### Selecting a crystal by band gap from among crystals that contain sodium

Target: a band gap of 5.111 eV, within 0.100 eV, among 11 crystals that contain sodium. Candidates are calculated sequentially with HSE06 in VASP.

Below, the candidates are listed together with their mean atomic mass, which is known beforehand.

```
candidate,structure,mean atomic mass (u)
Na2AlGaTe4,Pc,81.64
NaGaS2,I-42d,39.21
NaO,P4_2/mnm,19.49
Na2BiSbO4,C2,55.09
NaTaO2,P6_3/mmc,58.98
Na3TeF,Pm-3m,43.11
Na2InH4BrO4,P4/nmm,25.73
Na2AlGaS4,I-4,33.87
NaBeBi,P6_3/mmc,80.33
NaLi3C2O6,P-3m1,13.65
NaFeAs2O6,R3,32.47
```

For crystals that contain sodium, earlier calculations indicate that a smaller band gap mostly accompanies a higher mean atomic mass. The candidates are ranked accordingly. The calculation for Na2BiSbO4, the first candidate, yields a band gap of 2.210 eV. Since the value is too low, NaLi3C2O6 is tried next because of its lower mean atomic mass of 13.65 u. Its result is 5.115 eV. This crystal meets the target of 5.111 eV, which concludes the search after two runs.